# Setting the biaxial strain in the (001) plane for a given strain normal to the plane of GeSnO2 (P4/nmm)

The strain normal to the plane of GeSnO2 (P4/nmm) is to be brought to -1.56 %, within 0.20 %, by choice of the biaxial strain in the (001) plane. Runs at several settings are calculated with LDA in CP2K 2026.2. Runs can be performed at the following settings only: -3, -1.5, +1.5 and +3 %.

The first run is made at +1.5 %, and -0.80 % is obtained. It is known that a crystal that is stretched in a plane usually gets thinner across it. With the current value too high, the search was therefore moved to +3 %, which gave -1.64 %. With this, the target of -1.56 % is met within the tolerance, and the search is ended.